Search over share of Te replaced by Se for CdTe (zinc blende). Goal: mean nearest-neighbour distance = 2.67 Å within 0.01 Å. Runs: LDA, VASP. Runs are available only at 0, 25, 50, 75 and 100 %.

Initial setting 100 %, result 2.61 Å.

Result of the first run is below the target. That run already sat at the limit of the range, so the search can only move one way. 75 % gives 2.64 Å.

Estimate by straight line: 50 %. Next run at 50 %: 2.67 Å.

This is within the tolerance around the target of 2.67 Å, so the search ends here after three runs.